Here, 9 crystals of two elements are candidates. One of them should have a minimum direct gap of 2.52 eV, within 0.20 eV. The candidates are calculated one by one with G0W0@HSE06, using VASP. The crystal structures were relaxed beforehand with HSE06+D3. This is a different method. The candidates are listed below, with their known mean atomic mass.

```json
[
  {"candidate": "InSe", "structure": "R3m", "mean atomic mass (u)": 96.90},
  {"candidate": "Sb2Se3", "structure": "Pnma", "mean atomic mass (u)": 96.09},
  {"candidate": "CS2", "structure": "Pbcn", "mean atomic mass (u)": 25.38},
  {"candidate": "GaS", "structure": "P6_3/mmc", "mean atomic mass (u)": 50.89},
  {"candidate": "Sb2Te3", "structure": "R-3m", "mean atomic mass (u)": 125.26},
  {"candidate": "InSe", "structure": "P-6m2", "mean atomic mass (u)": 96.90},
  {"candidate": "CO2", "structure": "Pbcn", "mean atomic mass (u)": 14.67},
  {"candidate": "Se2C", "structure": "Pbcn", "mean atomic mass (u)": 56.65},
  {"candidate": "HgCl", "structure": "I4/mmm", "mean atomic mass (u)": 118.02}
]
```

Among crystals of two elements, a higher mean atomic mass has mostly been found together with a smaller minimum direct gap. The choice of candidates is guided by this.

The search begins with CS2. It gives 6.27 eV. Too high a value is found. Next comes Se2C, whose mean atomic mass is higher, at 56.65 u. The result is 4.83 eV. The result is too high. A higher mean atomic mass is therefore sought. Sb2Se3 is chosen (96.09 u), and it gives 1.49 eV. The search ends without a match. From the results so far and the search rule, the wanted crystal should have a mean atomic mass between 56.65 u and 96.09 u. No untried candidate falls in this range. The closest result was obtained for Sb2Se3, at 1.49 eV.